# BAs (zinc blende): tuning the band gap through the biaxial strain in the (001) plane

For BAs (zinc blende), the band gap depends on the biaxial strain in the (001) plane. The aim is a band gap of 0.888 eV, within 0.020 eV. We calculate it with PBE in GPAW. Calculations are available only at the following settings: -2.4, -1.6, -0.8 and 0 %.

At 0 %, the starting point, the value is 1.206 eV. The value from the first run is too high. That run used the outermost setting, so nothing lies further in that direction. We therefore turn to −1.6 %, and obtain 1.000 eV. On a linear estimate, the target lies at about −2.47 %. The nearest setting we can use is −2.4 %. There the value is 0.893 eV. This is within the tolerance. No further run is needed.